# A target minimum direct gap sought across crystals that contain barium

This entry documents a search among 10 crystals that contain barium for a minimum direct gap of 3.66 eV (tolerance 0.08 eV), evaluating candidates individually with G0W0@HSE06 in VASP 6.6.1. Before the present calculations, each structure was relaxed with r2SCAN.

The mean atomic mass of each candidate is already known and is listed below.

```
candidate         structure  mean atomic mass (u)
Ba2HfTiO6              P4mm                 59.70
BaCaTi2O6            P4/mmm                 36.91
Ba2TiSnO6              P4mm                 53.72
Ba2LaTaO6              C2/m                 69.05
Ba2TaAlO6             Fm-3m                 57.86
BaCaSn2O6            P4/mmm                 51.08
BaCaHf2O6            P4/mmm                 63.04
Ba2ZrTiO6              P4mm                 50.97
BaZrO3     cubic perovskite                 55.31
BaCaZr2O6            P4/mmm                 45.59
```

For crystals that contain barium, earlier results indicate that mean atomic mass and minimum direct gap mostly rise together. Candidates with a higher mean atomic mass are therefore expected to have a larger minimum direct gap.

The search starts with BaCaZr2O6, which gives 5.44 eV. The value is above the target. Next comes a crystal with a lower mean atomic mass: BaCaTi2O6, at 36.91 u. Its result is 3.67 eV. With this result the target of 3.66 eV is met within the tolerance, and this crystal is therefore the answer.